**Screening crystals of space group P3m1 for a chosen volume per atom**

We are looking among 11 crystals of space group P3m1 for one with a volume per atom of 22.96 Å³, give or take 0.80 Å³. Each candidate is calculated separately with PET-OMAD-S in UPET.

Here is the mean atomic mass of every candidate, which we know beforehand.

```
candidate	mean atomic mass (u)
TaGe2Sn	111.23
ZnCd3S4	66.36
ZrPbBiN	130.35
Zr3Hf2VN6	63.80
ScAlP2	33.47
HgPbSeS	129.71
YAlInN3	45.45
GaBP2	35.62
GaInSbN	80.08
K10Au2AsP3	59.55
Al3AsP2	36.30
```

We can use what is known for crystals of space group P3m1. In earlier results, those with a higher mean atomic mass mostly had a larger volume per atom, so that is how we pick. Starting with TaGe2Sn, we get 26.36 Å³. Too high, which points to a lower mean atomic mass. ZnCd3S4, at 66.36 u, gives 23.33 Å³. The search stops with this crystal, since it is the one we were looking for.